Dependence of the strain normal to the plane of LaAlO3 (cubic perovskite) on biaxial strain in the (001) plane

Using PBEsol in VASP, we search for the biaxial strain in the (001) plane at which LaAlO3 (cubic perovskite) has a strain normal to the plane of −0.473 %, to within 0.100 %. Calculations are available only at -1.5, -0.75, +0.75 and +1.5 %.

The first run, at −1.5 %, gives 1.119 %.

The value so far is too high. Since a crystal that is stretched in a plane usually gets thinner across it, the next run used −0.75 %, which gave 0.551 %.

A straight line through the two most recent points meets the target near +0.60 %. The run at +0.75 %, the nearest possible setting, yields −0.532 %.

This value falls within the tolerance, and no further runs are needed.

The runs described above are listed below in the order in which they were made.

| strain (%) | normal strain (%) |
|---|---|
| −1.5 | 1.119 |
| −0.75 | 0.551 |
| 0.75 | −0.532 |